We want the biaxial strain in the (010) plane at which Ta6NbC7 (Immm) has a strain normal to the plane of −0.42 %, give or take 0.09 %. I used PET-OMat-S in UPET to find it. Any run would have to use one of -2, -1, +1 and +2 %.

The first run, at −1 %, gives 0.48 %. The current value is too high. The relevant fact here is that a crystal that is stretched in a plane usually gets thinner across it. Following it, the next setting is +2 %. That run gives −0.80 %. A linear estimate through the last two runs points to about +1.1 %. +1 % is the nearest setting available, and it gives −0.42 %. This one is within the tolerance. The search is finished.